Which of 12 nitrogen interstitials has a defect formation energy of 3.217 eV, within 0.200 eV? The defect formation energy is calculated for one candidate at a time with PBEsol in the unnamed plane-wave code.

Earlier calculations provide the maximum shift of a host atom for every candidate, as shown below.

| candidate | crystal structure | defect | max. shift of a host atom (Å) |
|---|---|---|---|
| Ba2ZnAsN | P2_1/m | N interstitial, cell of 31 atoms | 0.597 |
| MnTe | Cmc2_1 | N interstitial, cell of 33 atoms | 0.741 |
| AgMo3 | P2/m | N interstitial, cell of 25 atoms | 0.188 |
| La2AuPt3Si4 | Amm2 | N interstitial, cell of 31 atoms | 0.205 |
| Al3Cu2 | C2/m | N interstitial, cell of 36 atoms | 0.309 |
| B6PN5 | P31m | N interstitial, cell of 37 atoms | 0.587 |
| Zr4CN3 | C2/m | N interstitial, cell of 33 atoms | 0.580 |
| Si3N4 | I-43d | N interstitial, cell of 57 atoms | 0.916 |
| Si2Ge3SnN8 | Pm | N interstitial, cell of 29 atoms | 0.504 |
| ZrHfCN | P4/mmm | N interstitial, cell of 33 atoms | 0.225 |
| WMo7N8 | Pmm2 | N interstitial, cell of 33 atoms | 0.791 |
| CuAu5Sn6 | R-3 | N interstitial, cell of 25 atoms | 0.391 |

Earlier results for nitrogen interstitials show that those with a larger maximum shift of a host atom mostly have a higher defect formation energy, which guides the choice of candidates.

1. The N interstitial in CuAu5Sn6 is taken first and gives 1.819 eV.
2. Since the value is too low, the N interstitial in Zr4CN3 follows, with its larger maximum shift of a host atom of 0.580 Å. The result is 1.998 eV.
3. Too low, so the search turns to a larger maximum shift of a host atom, choosing the N interstitial in MnTe (0.741 Å), which gives 0.009 eV.
4. Contrary to the rule of thumb, the N interstitial in MnTe departs further from the target, showing that maximum shift of a host atom does not decide alone. To raise the result, the N interstitial in Si3N4, with a larger maximum shift of a host atom of 0.916 Å, is calculated next: 4.498 eV.
5. The last two results, joined by a straight line, point to a maximum shift of a host atom near 0.866 Å. Among those left, the N interstitial in WMo7N8 at 0.791 Å is closest, and it gives 3.114 eV.

The search ends here, as this crystal fulfils the requirement.